Which of 13 crystals that contain calcium has a refractive index of 2.638, within 0.040? The refractive index is calculated with r2SCAN+D3(BJ)-ATM in the unnamed plane-wave code, one candidate at a time. Known minimum direct gaps of the candidates, from earlier calculations:

```
candidate	structure	minimum direct gap (eV)
CaTiO3	P4mm	3.287
Ca2AsH3O6	P-62m	1.559
SrCaTi2O6	I-42m	2.627
CaTe	rock salt	3.037
CaGaAsO	P6_3mc	2.279
CaAlAsO	P6_3mc	3.018
CaO	rock salt	4.569
CaCO3	R-3c	5.917
CaCl2	R-3m	6.275
CaInAsO	P6_3mc	1.336
SrCa2As2	P-3m1	2.295
CaC2	C2/m	3.087
CaAlNO	Pmc2_1	2.834
```

Among crystals that contain calcium, a larger minimum direct gap has mostly gone with a lower refractive index in earlier results, and the choice follows this.

For CaO, tried first, the refractive index comes out at 1.878. Too low. Next is Ca2AsH3O6, whose minimum direct gap is smaller (1.559 eV). Result: 1.865. Against the rule of thumb, Ca2AsH3O6 lands further from the target. Minimum direct gap alone does not decide, and the search goes on. Because the last result is too low, the search moves to a crystal with a smaller minimum direct gap, namely CaInAsO (1.336 eV). The result is 2.649. So this crystal is the one sought.